I looked for a crystal among 10 films with (010) faces that contain arsenic whose ionisation energy is 5.261 eV, allowing 0.020 eV either way, using PBEsol in VASP on one candidate at a time. Below is the mean nearest-neighbour distance of each candidate, taken from earlier calculations.

| candidate | crystal structure | film | mean nearest-neighbour distance (Å) |
|---|---|---|---|
| Al2Ga3Sb3As2(010) | Cm | 4.2 Å | 2.4749 |
| Ga3AsP2(010) | Cm | 5.8 Å | 2.3566 |
| Al2B2SbAs3(010) | Cm | 3.7 Å | 2.1315 |
| AlIn2As3(010) | Imm2 | 6.3 Å | 2.5406 |
| Ga4Sb3As(010) | Cm | 10.6 Å | 2.5398 |
| Ca2Si2As3Br3(010) | Cm | 8.2 Å | 2.4748 |
| Al5As4P(010) | Cm | 4.0 Å | 2.3647 |
| Ga3In2As3P2(010) | Imm2 | 4.1 Å | 2.3989 |
| Al2AsP(010) | Pmc2_1 | 20.4 Å | 2.3859 |
| AlB3As2P2(010) | Cm | 3.4 Å | 1.9561 |

Earlier results for films with (010) faces that contain arsenic show that those with a larger mean nearest-neighbour distance mostly have a lower ionisation energy. I use this to guide the choice.

For Ga4Sb3As(010), the first candidate, I get 4.603 eV.

The value falls short, so the next candidate is Al2B2SbAs3(010), with the smaller mean nearest-neighbour distance of 2.1315 Å. I get 5.273 eV.

So this is the one, found after two runs.